At which pressure does the volume per atom of LiAl (Fd-3m) come to 14.56 Å³, within 0.09 Å³? Calculations with r2SCAN in VASP answer this. Runs are available only at the following settings: 0, 2.5, 5 and 7.5 GPa.

A first run at 0 GPa yields 15.84 Å³. Going to 5 GPa is the natural next step, because the value is too high and pressure lowers the volume per atom. The run at 5 GPa gives 14.57 Å³. That is within the tolerance of the target, so the search ends after two runs in total.